In this example we search for a value of the strain along [001] under uniaxial stress. At that value, the mean nearest-neighbour distance of ScTi4TaGa8 (C2/m) should be 2.6160 Å, give or take 0.0010 Å. We use PBE in VASP 6.6.1 for every run. Only the following settings can be chosen for a run: -3, -2, -1 and 0 %.

At 0 %, the first calculation yields 2.6454 Å.

The current value is too high. Here the physics helps, since stretching a crystal usually moves its atoms apart. The next setting is therefore −2 %. It gives 2.6268 Å.

The last two runs define a straight line. That line hits the target near −3.2 %. We run at −3 %, the nearest setting, and obtain 2.6160 Å.

The result is close enough to the target of 2.6160 Å. We can stop the search now.